Crystals of two elements: finding a match for a target bulk modulus

Goal: find, among 11 crystals of two elements, a crystal with a bulk modulus of 180.0 GPa, within 5.0 GPa. We run PET-OMAD-S+D3(BJ) in UPET 0.3.1 on one candidate at a time. For each candidate, the volume per atom is already known from earlier calculations, as shown in the table.

| candidate | volume per atom (Å³) |
|---|---|
| GeO2 (rutile) | 9.30 |
| InSb (wurtzite) | 33.34 |
| OsAs2 (Pnnm) | 16.38 |
| GaP (zinc blende) | 19.55 |
| InAs (wurtzite) | 27.37 |
| CaCl2 (fluorite) | 23.35 |
| CdSe (wurtzite) | 27.26 |
| SrSe (rock salt) | 28.53 |
| GaAs (zinc blende) | 22.00 |
| CdS (zinc blende) | 24.03 |
| MgCl2 (R-3m) | 20.98 |

Earlier results for crystals of two elements show that those with a larger volume per atom mostly have a lower bulk modulus. We can use that to guide the choice.

The first candidate is GeO2, which gives 235.4 GPa. The value being too high, the search turns to OsAs2, which has a larger volume per atom (16.38 Å³). Its calculated value is 177.6 GPa. This crystal fits, and the search ends after two runs.